**Finding the biaxial strain in the (001) plane that gives SrTiO3 (cubic perovskite) the density we want**

You wanted to know at which biaxial strain in the (001) plane SrTiO3 (cubic perovskite) has a density of 4.82 g/cm³, to within 0.02 g/cm³. I ran PBEsol in VASP at several settings to find out. Keep in mind that the calculations can only be done at 0, +1.5, +3 and +4.5 %.

At +3 %, the first result was 4.94 g/cm³. With the current value too high, and given that stretching a crystal usually lowers its density, the sensible next step was +4.5 %. It produced 4.83 g/cm³. This lands close enough to the target of 4.82 g/cm³, and the search ended after two runs.